The question for WMoTe2Se2 (P3m1) is at which strain along [11-20] under uniaxial stress its minimum direct gap reaches 1.56 eV, within 0.01 eV. We are answering it with HSE06 calculations in PySCF. Before these calculations, we relaxed all structures with rev-vdW-DF2. Only -1.5, -0.75, 0, +0.75 and +1.5 % are open to us as settings for the runs.

The first run, at 0 %, gives 1.60 eV. Too high so far. To see which way the value moves, we ran a second point at -1.5 % and got 1.66 eV. A linear estimate from the last two runs points to about +1.00 %. The nearest available setting is +0.75 %, and it gives 1.56 eV. That result falls inside the tolerance, which completes the search.